The aim is to find, among 14 films with (11-20) faces, one whose ionisation energy is 6.85 eV within 0.10 eV. Candidates are done one at a time, with HSE06@PBE in GPAW 26.7.0. All calculations start from structures relaxed with PBEsol.

Earlier calculations provide the band gap of every candidate. The table shows them.

```
candidate	crystal structure	film	band gap (eV)
CaHfO2F2(11-20)	R3m	3.7 Å	5.77
Zn3CdO4(11-20)	P3m1	8.2 Å	2.49
Cd2TeSe(11-20)	R3m	6.7 Å	2.17
SnPbSe2(11-20)	R-3m	8.5 Å	1.24
GeSnTeSe(11-20)	R3m	6.3 Å	0.70
MgZnHgTe3(11-20)	P3m1	9.0 Å	2.20
GaSb(11-20)	wurtzite	8.6 Å	1.38
AlGaO3(11-20)	R3c	4.9 Å	3.70
CdS(11-20)	wurtzite	6.2 Å	2.97
InN(11-20)	–	7 Å, In at the surface	1.06
MgCdS2(11-20)	–	8 Å, S at the surface	3.40
Al2GaInP4(11-20)	P3m1	5.9 Å	1.84
AlIn3P4(11-20)	P3m1	4.1 Å	2.75
InAlSb2(11-20)	P3m1	6.7 Å	0.98
```

In films with (11-20) faces, band gap and ionisation energy mostly rise together, according to earlier results. So a larger band gap points to a higher ionisation energy. This guides the choice.

The first calculation, for SnPbSe2(11-20), gives 4.79 eV.

This is below the target. A candidate with a larger band gap is needed, and AlGaO3(11-20) (3.70 eV) is chosen. It gives 8.14 eV.

A linear estimate from the last two results gives a band gap of about 2.75 eV. The nearest remaining candidate is AlIn3P4(11-20), with 2.75 eV. Its result is 6.14 eV.

A straight line through the last two results puts the target at a band gap of about 3.09 eV. Of the candidates left, CdS(11-20) is closest, at 2.97 eV. It gives 6.73 eV.

That is too low. The next candidate has a larger band gap. It is MgCdS2(11-20), at 3.40 eV, and it gives 6.98 eV.

After five runs, the search stops here. The wanted crystal should have a band gap from 2.97 eV to 3.40 eV. This follows from the results so far and the search rule. No remaining candidate lies in that window. The closest result was for CdS(11-20), with 6.73 eV.